Which of the crystals that contain barium has the wanted formation energy

The target is a formation energy of -0.7462 eV/atom, within 0.1000 eV/atom. The candidates are 13 crystals that contain barium. They are calculated one after the other with PBEsol in SIESTA 5.4.2.

Earlier calculations give the mean nearest-neighbour distance for each candidate. The values are listed below.

| candidate | structure | mean nearest-neighbour distance (Å) |
|---|---|---|
| Cs4Ba3Na5 | Amm2 | 4.056 |
| Ba3SrTa2O9 | P-3m1 | 2.176 |
| BaCd2As2 | P-3m1 | 2.845 |
| BaPbP | P-6m2 | 3.091 |
| Ba4ZnCu2HgO8 | I4/mmm | 2.104 |
| Ba2LaNbO6 | Pmm2 | 2.136 |
| Ba2TiNbO6 | Fm-3m | 2.178 |
| Ba2GeTeSe2S | Pm | 2.630 |
| Ba3CaP2O | P4/mmm | 2.704 |
| Ba2TaFeO6 | Fm-3m | 2.173 |
| Ba2Si | antifluorite | 3.410 |
| BaGaSn4 | P3m1 | 3.091 |
| Ba2ZnBiP | Ima2 | 2.890 |

Earlier work on crystals that contain barium links mean nearest-neighbour distance to formation energy. A larger mean nearest-neighbour distance mostly comes with a higher formation energy. The choice of candidates follows this.

For the first candidate, Ba3SrTa2O9, the formation energy is -3.2324 eV/atom. Too low. Next comes Ba2Si, whose mean nearest-neighbour distance is larger at 3.410 Å. Its result is -0.3665 eV/atom. This is too high. The next candidate should have a smaller mean nearest-neighbour distance. BaPbP, at 3.091 Å, gives -0.5998 eV/atom. The last two results, joined by a straight line, suggest a mean nearest-neighbour distance of about 2.891 Å. Next is Ba2ZnBiP, whose mean nearest-neighbour distance of 2.890 Å comes nearest. It gives -0.8348 eV/atom. Its result meets the target of -0.7462 eV/atom. This crystal is the answer.